It is to be found which of 10 crystals of space group Cmmm that contain oxygen reaches a maximum zone-centre phonon frequency without LO shift of 825 cm⁻¹ to within 6 cm⁻¹. For this, PBE calculations in Quantum ESPRESSO 7.5 are run on one candidate at a time. Values of bulk modulus from earlier calculations are given below for each candidate.

```
candidate,bulk modulus (GPa)
GeSnO4,187.7
HfGeO4,206.0
HfSnO4,193.4
TiGeO4,205.4
SnSiO4,221.3
SiGeO4,238.8
ScTaO4,187.6
TiSiO4,235.0
BiVO4,150.9
GePbO4,153.7
```

Earlier results for crystals of space group Cmmm that contain oxygen show that those with a higher bulk modulus mostly have a higher maximum zone-centre phonon frequency without LO shift. This trend is used to guide the choice of candidates.

1. A first calculation was made for TiGeO4, giving 773 cm⁻¹.
2. The value is too low. The search moves to a higher bulk modulus. For TiSiO4, with 235.0 GPa, the result is 828 cm⁻¹.

Since this crystal meets the target, it is taken as the result of the search, which required two runs.